Among 12 crystals of space group Cm that contain carbon, we look for a Young's modulus of 257.23 GPa, give or take 10.00 GPa. The candidates are calculated one after another using MACE-MPA-0 in MACE 0.3.16. Earlier calculations give the volume per atom of each candidate, listed below.

| candidate | volume per atom (Å³) |
|---|---|
| TaNbC2 | 11.73 |
| Ta3NbC5 | 12.29 |
| GeSn3C2 | 20.01 |
| TaNb2C3 | 11.75 |
| ZrCrCN | 10.31 |
| TaNb2VC2 | 13.29 |
| Si5SnPbC5 | 15.28 |
| Hf3Ta5C5 | 13.75 |
| Zr3W3C5 | 12.54 |
| TiCrCN | 8.75 |
| HfCrCN | 10.00 |
| Nb4CN3 | 11.09 |

For crystals of space group Cm that contain carbon, earlier results suggest a simple guide: a larger volume per atom usually comes with a lower Young's modulus.

The search begins with Zr3W3C5, which gives 349.60 GPa. That is too high, so the next candidate should have a larger volume per atom: Si5SnPbC5, with 15.28 Å³. It gives 110.93 GPa. The last two results, joined by a straight line, call for a volume per atom of about 13.60 Å³. We take Hf3Ta5C5, the nearest remaining match at 13.75 Å³, and get 260.03 GPa. This is close enough, so the search ends with this crystal after three runs.